Biaxial strain in the (001) plane required for a given band gap of MgF2 (rutile)

The biaxial strain in the (001) plane is sought at which MgF2 (rutile) has a band gap of 11.06 eV, with a tolerance of 0.02 eV. Calculations with G0W0@PBE in VASP 6.6.1 decide the question. The geometries were taken from a prior relaxation with PBE. Runs can be performed at -2, -1, 0, +1 and +2 %, and at no other setting.

The first run, at 0 %, gives 11.14 eV. Result above target, direction unknown. Second run at +2 %: 10.99 eV.

A straight line through the last two runs reaches the target at about +1.1 %. The nearest available setting is +1 %, which gives 11.06 eV. The tolerance is met, and no further runs are needed. The search took three runs.